This search looks among 11 crystals that contain germanium for one with a maximum zone-centre phonon frequency without LO shift of 468.74 cm⁻¹, within 20.00 cm⁻¹. Candidates are calculated one by one with PBEsol in Quantum ESPRESSO 7.5.

All candidates have a known mean atomic mass. The table gives these values.

```
candidate	structure	mean atomic mass (u)
ZrGeC2	P3m1	46.97
SiGe	Pmma	50.36
BaGe	Cmcm	104.98
HfSi2GeO8	Immm	36.27
Be2Ge	antifluorite	30.22
GeC	P6_3mc	42.32
PdGe	CsCl type	89.53
CaPd2Ge2	I4/mmm	79.64
NiPtSiGe	P4mm	88.62
ZnGeO2	Pmc2_1	42.50
GeSnO4	Cmmm	42.56
```

We choose candidates using a trend in earlier results for crystals that contain germanium. In these, the maximum zone-centre phonon frequency without LO shift is mostly lower when the mean atomic mass is higher.

1. We start with BaGe, which gives 189.83 cm⁻¹.
2. Too low. A crystal with a lower mean atomic mass is next. CaPd2Ge2 has 79.64 u and gives 237.79 cm⁻¹.
3. This is too low, so the next candidate has a lower mean atomic mass: ZrGeC2, with 46.97 u. It gives 668.18 cm⁻¹.
4. Too high. A crystal with a higher mean atomic mass is next. SiGe has 50.36 u and gives 480.91 cm⁻¹.

The result for SiGe is 480.91 cm⁻¹, which meets the target of 468.74 cm⁻¹. The search needed four runs.